The aim here is to find the thickness of a film with (100) faces for which LiGeBO4 (I-4) has a minimum direct gap of 3.614 eV, within 0.050 eV, using PBEsol calculations in the unnamed code. Runs are limited to 4.5, 6.8, 9 and 11.3 Å, and no intermediate settings are available.

Starting at 4.5 Å, we obtain 2.337 eV.

At the extreme setting used first, the value was too low. Settings on one side are therefore the only ones left, and 9 Å was tried next. It gave 3.462 eV.

Since the last step moved toward the target but fell short, the next setting is 11.3 Å, further along. The result is 3.584 eV.

The result is within the tolerance of the target value, so no further runs are needed.

All runs mentioned in this section appear in the table that follows, arranged in the order of their execution.

```
thickness (Å)	minimum direct gap (eV)
4.5	2.337
9	3.462
11.3	3.584
```